Minimum direct gap of MoSeS (P-6m2) as a function of pressure

For MoSeS (P-6m2), the pressure is varied until the minimum direct gap is within 0.004 eV of 1.456 eV. The runs use G0W0@PBE in VASP 6.6.1. The calculations use geometries relaxed earlier with PBE+D3(BJ). No runs can be made at settings other than 0, 1, 2 and 3 GPa.

The first run, at 1 GPa, gives 1.411 eV. A second run at 3 GPa is needed to establish the direction, since the first value is too low. It gives 1.475 eV.

From a straight line through the two latest points, the target lies at about 2.4 GPa. At 2 GPa, the nearest setting, the result is 1.457 eV. The run at 2 GPa gives 1.457 eV, which meets the target of 1.456 eV after three runs.